The task is to find the strain along [1-100] under uniaxial stress at which In4Se3S (P3m1) has a volume per atom of 29.33 Å³, to within 0.01 Å³. The calculations use MACE-MPA-0+D3(BJ) in MACE. Keep in mind that runs are possible only at -1, -0.5, 0, +0.5 and +1 %.

The starting run at 0 % comes out at 29.48 Å³.

So far the result is too high. We know that stretching a crystal usually gives it more volume, and this tells us which side to move to. The next setting is −0.5 %, and it gives 29.40 Å³.

From the last two runs, a straight line suggests −0.94 %. We take the nearest available setting, −1 %, and obtain 29.33 Å³.

Since this lies within the tolerance, we stop here.

All the runs above appear in the table below, in the order in which they were performed.

\begin{tabular}{lr}
\hline
strain (\%) & volume per atom (Å³) \\
\hline
0 & 29.48 \\
-0.5 & 29.40 \\
-1 & 29.33 \\
\hline
\end{tabular}